Which pressure gives Ga2BAs3 (P3m1) a volume per atom of 19.412 Å³? We accept results within 0.020 Å³. The calculations use VASP with r2SCAN. The choice is limited to 0, 0.5, 1 and 1.5 GPa. A run at a setting in between is not possible.

Our first calculation is at 0 GPa. It yields 19.734 Å³. The last run gives a value that is too high. The next setting follows from the fact that pressure lowers the volume per atom. It is 0.5 GPa, and it gives 19.619 Å³. Fit a straight line to the last two points. It predicts the target at about 1.40 GPa. So we try 1.5 GPa, which gives 19.403 Å³. The value matches 19.412 Å³ within the tolerance, and no further run is needed.